# The ionisation energy of films with (11-20) faces: a search for a wanted value

Here we search 10 films with (11-20) faces for an ionisation energy of 5.126 eV, allowing 0.060 eV. The calculations use revTPSS in VASP and treat one candidate at a time. Before these calculations, the structures were relaxed with a different method, PBE. For reference, we list the band gap of each candidate. These values come from earlier calculations.

| candidate | crystal structure | film | band gap (eV) |
|---|---|---|---|
| AlN(11-20) | – | 8 Å, Al at the surface | 2.799 |
| B2SbAs(11-20) | R3m | 7.2 Å | 0.365 |
| Li4SeS(11-20) | R-3m | 4.2 Å | 3.558 |
| CaMg2BiAs(11-20) | – | 10 Å, As at the surface | 0.816 |
| Cd2SeS(11-20) | P3m1 | 8.6 Å | 1.847 |
| Si5Sn(11-20) | P3m1 | 8.0 Å, H-capped | 1.190 |
| LiCoO2(11-20) | P6_3mc | 5.7 Å | 0.182 |
| CdPbTeSe(11-20) | R3m | 8.7 Å | 1.782 |
| InN(11-20) | wurtzite | 9.0 Å | 0.375 |
| CaMg2Bi2(11-20) | – | 10 Å, Bi at the surface | 0.770 |

In earlier results for films with (11-20) faces, crystals whose band gap is larger mostly have an ionisation energy that is higher. This gives us a reasonable order in which to try the candidates.

We start the search with AlN(11-20) and obtain 5.647 eV. Since the value is too high, the next candidate should have a smaller band gap. We take Cd2SeS(11-20), with 1.847 eV, which gives 6.034 eV. For Cd2SeS(11-20), the value went the wrong way, contrary to the rule of thumb. The band gap evidently does not decide everything, and the search goes on. We are above the target, and a crystal with a smaller band gap comes next: B2SbAs(11-20), at 0.365 eV. Its result is 4.976 eV. A linear estimate gives a band gap of about 0.575 eV. Among the remaining candidates, CaMg2Bi2(11-20) comes closest at 0.770 eV. It gives 4.126 eV. The calculation for CaMg2Bi2(11-20) moved away from the target. This shows that the band gap is not the only thing that counts, and we continue. Since the value is too low, the next candidate should have a larger band gap. We take CdPbTeSe(11-20), with 1.782 eV, which gives 5.165 eV. That matches the target of 5.126 eV, so this is the crystal we wanted, and the search is complete after five runs.